The elastic constant C13 of crystals that contain barium and the choice of one crystal to match a target

Using PBE in the unnamed plane-wave code, we calculated the elastic constant C13 of one candidate at a time, looking among 10 crystals that contain barium for a value of 19.81 GPa within 2.00 GPa.

From earlier calculations, the mean nearest-neighbour distance was available for all candidates, as shown here.

```
candidate	structure	mean nearest-neighbour distance (Å)
BaCa4Si3	P4/mmm	2.99
CsBa2AsBr2	P-6m2	3.44
Ba2SrHf3O9	P4/mmm	2.26
Ba2HfPbO6	P4/mmm	2.29
Ba2ZrPbO6	P4/mmm	2.30
Ba2TiPbO6	P4/mmm	2.20
Ba2ZrHfO6	P4/mmm	2.28
BaSrPb2O6	P4/mmm	2.33
Ba2NbBiO6	P4/mmm	2.27
BaO2	I4/mmm	1.90
```

Earlier data on crystals that contain barium showed a larger mean nearest-neighbour distance mostly paired with a lower elastic constant C13. The next candidate was chosen with this in mind.

For the first candidate, Ba2NbBiO6, the calculation gave 49.64 GPa.

Being too high, the result led to the choice of BaSrPb2O6, a crystal with a larger mean nearest-neighbour distance of 2.33 Å, which yielded 47.73 GPa.

The last value exceeded the target, so BaCa4Si3, with its larger mean nearest-neighbour distance of 2.99 Å, was calculated next, giving 20.85 GPa.

With the value inside the tolerance around the target of 19.81 GPa, this crystal was the answer, found after three runs.